The question here is at which biaxial strain in the (001) plane the minimum direct gap of AlGa2As2P (I-4m2) reaches 1.65 eV, within 0.02 eV. We answer it with r2SCAN calculations in GPAW 26.7.0. Calculations are possible at 0, +1, +2 and +3 %, and at no other settings.

At 0 %, the first calculation comes out at 1.81 eV.

With the first run at the end of the range already too high, every remaining candidate lies on one side. The workflow picks +1 % and obtains 1.66 eV. Since the value is within the tolerance, the workflow stops at this point.